Finding a crystal with a set minimum direct gap among crystals that contain zinc

To find which of 17 crystals that contain zinc reaches a minimum direct gap of 3.955 eV within 0.200 eV, we ran HSE06@PBE calculations in GPAW, one candidate at a time. Before these calculations, all structures had already been relaxed with LDA. For each candidate, the mean atomic mass was known beforehand:

```
candidate   structure  mean atomic mass (u)
MgZn2CdO4        P3m1                    41
LiZnSb         P6_3mc                    65
Mg2ZnO3         P-3m1                    27
ZnO          wurtzite                    41
MgZn4CdO6          R3                    41
Mg7ZnO8          Cmmm                    23
ZnCdSe2          P3m1                    84
Mg3ZnSe4       P4/mmm                    57
Cs2ZnS2          Ibam                    79
Zn3SeS2          Imm2                    57
MgZn3O4          P3m1                    36
ZnCd2Te2S        Imm2                    96
ZnCd3S4          P3m1                    66
Mg6ZnCdSe8       Cmmm                    60
Mg6ZnCdO8        Cmmm                    28
Zn5CdO6            Cm                    45
CdZnS2          P-4m2                    60
```

Earlier results had shown that, for crystals that contain zinc, the mean atomic mass and minimum direct gap mostly move in opposite directions, a higher mean atomic mass going with a smaller minimum direct gap. This informed the choice. For Mg7ZnO8, the first candidate, the result was 6.233 eV. This was too high, so a crystal with a higher mean atomic mass came next: Zn3SeS2, whose mean atomic mass is 57 u. It gave 3.133 eV. The last two results, on a straight line, pointed to a mean atomic mass of about 48 u. Among those left, Zn5CdO6 (45 u) was nearest. Its result was 2.039 eV. For Zn5CdO6, the value moved away from the target, which showed that the mean atomic mass was not the only factor. We carried on with the search. Since the result was too low, we chose Mg2ZnO3, with a lower mean atomic mass (27 u). Its result was 5.392 eV. Joining the last two results by a straight line gave a mean atomic mass of about 35 u. We took MgZn3O4, the nearest remaining candidate at 36 u, and got 3.088 eV. A linear estimate gave about 33 u for the mean atomic mass. The closest candidate left was Mg6ZnCdO8, with 28 u, and it came out at 3.845 eV. This was the crystal we were looking for, so the search ended after six runs.